Sought: one of 14 crystals that contain sodium with a minimum direct gap of 4.36 eV, within 0.20 eV. Candidates are calculated one at a time with PBEsol in VASP. Earlier calculations give the formation energy for each candidate, as follows.

```
candidate	formation energy (eV/atom)
Na5In3O4 (Pm)	-1.04
KNaTaNbO6 (R3)	-2.65
CsNaSn2Cl6 (P4/mmm)	-1.33
NaGaSe2 (I4/mcm)	-0.83
Na5LiS6 (Amm2)	-0.84
NaCu3S2 (C2/m)	-0.44
BaNaF3 (cubic perovskite)	-3.30
NaSr2AuO4 (P4/mmm)	-1.89
NaIO2F2 (Cmcm)	-1.55
Na2TeO4 (Cmcm)	-1.38
NaLi5As2 (P3m1)	-0.64
NaBeAs (P6_3/mmc)	-0.37
NaTaN2 (R-3m)	-1.02
Na3AsS3 (R3c)	-0.85
```

Among crystals that contain sodium, those with a higher formation energy have mostly had a smaller minimum direct gap in earlier results, and the search uses this. The first candidate is Na5In3O4, with a minimum direct gap of 1.05 eV. The value lies below the target, so KNaTaNbO6 is chosen for its lower formation energy, -2.65 eV/atom. It yields 4.18 eV. The result is within the tolerance. This crystal is the one sought, found after two runs.